The search here runs through 11 crystals that contain magnesium, looking for a maximum zone-centre phonon frequency without LO shift of 301.87 cm⁻¹ within 20.00 cm⁻¹. Each candidate is calculated in turn with PET-MAD-S 1.6, using UPET.

Each candidate's volume per atom has been calculated before, and the values are listed below.

```
candidate	structure	volume per atom (Å³)
MgCdSn2O6	R3	12.1
MgCu5Se3S3	P3m1	19.5
Mg2Zn3CdTe6	P3m1	31.3
MgWS4	P2/c	20.2
MgZn2	cubic Laves	16.0
YMg2	P6/mmm	26.5
Mg2AlPd	F-43m	16.5
MgSe	wurtzite	26.4
CaMgC4	Cmmm	15.3
MgReN2	P6_3/mmc	9.5
Li2MgCd	P6_3/mmc	21.0
```

Previous results offer a hint for crystals that contain magnesium: where the volume per atom is larger, the maximum zone-centre phonon frequency without LO shift is mostly lower.

The first candidate is MgWS4, and its maximum zone-centre phonon frequency without LO shift comes out as 462.96 cm⁻¹.

Since the value is above the target, Li2MgCd follows, its volume per atom of 21.0 Å³ being larger. It returns 375.40 cm⁻¹.

Above the target, then. Next in line is MgSe, chosen for its larger volume per atom of 26.4 Å³, and it gives 296.17 cm⁻¹.

This crystal fits, and the search ends here.